### Looking through crystals of space group P3m1 for a crystal of the right density

We want to find, among 9 crystals of space group P3m1, one with a density of 4.617 g/cm³ (within 0.060 g/cm³). Each candidate is calculated in turn using PBE+D3(BJ) in the unnamed plane-wave code.

Each candidate's mean atomic mass is known beforehand and shown below.

```
candidate,mean atomic mass (u)
Zn3In2S6,56
VPSe2S2,51
TiSeS,53
Sn5Se3S7,70
TiTeSe,85
Mo2TeSeS2,77
Cd2AsI,107
Zr3HfP4I4,90
Ga3InSe2S2,68
```

For crystals of space group P3m1, earlier results show that those with a higher mean atomic mass mostly have a higher density. That helps decide which candidate to try next.

First up is Mo2TeSeS2, and its density is 6.581 g/cm³. Since the result is too high, I moved to a crystal with a lower mean atomic mass, namely VPSe2S2 (51 u), which gives 4.577 g/cm³. With this result the crystal counts as a match for 4.617 g/cm³, and no further candidates need to be checked.